In this example we search among 9 crystals of three elements. The goal is an elastic constant C44 of 32 GPa, within 1 GPa. We run Stillinger-Weber calculations in LAMMPS, one candidate after another. Earlier calculations give the volume per atom of each candidate. The table below lists these values.

```
candidate	structure	volume per atom (Å³)
Cd2HgTe3	I-4m2	33.887
Cd3Se2S	I-4m2	26.709
Zn3TeS2	I-4m2	22.811
CdZnS2	P-4m2	22.157
Hg4Te3Se	I-42m	32.234
Hg4TeS3	P-4m2	26.993
Zn3CdTe4	P3m1	29.691
ZnHg3S4	P6_3mc	23.716
Zn4Te3Se	R3m	26.928
```

Here is a useful pattern from earlier results. Among crystals of three elements, the elastic constant C44 is mostly lower when the volume per atom is larger. This guides the search.

1. Our first choice is Cd2HgTe3. For it we obtain 21 GPa.
2. The value lies below the target. The next candidate should have a smaller volume per atom. Hg4TeS3 has 26.993 Å³, and it gives 25 GPa.
3. This falls short of the target. Next we look for a smaller volume per atom. We take Zn3TeS2, whose volume per atom is 22.811 Å³. It yields 27 GPa.
4. This result is too low. So we pick a crystal with a smaller volume per atom. We choose CdZnS2, whose volume per atom is 22.157 Å³. It gives 32 GPa.

That is a match. The crystal meets the target of 32 GPa, and the search ends after four runs.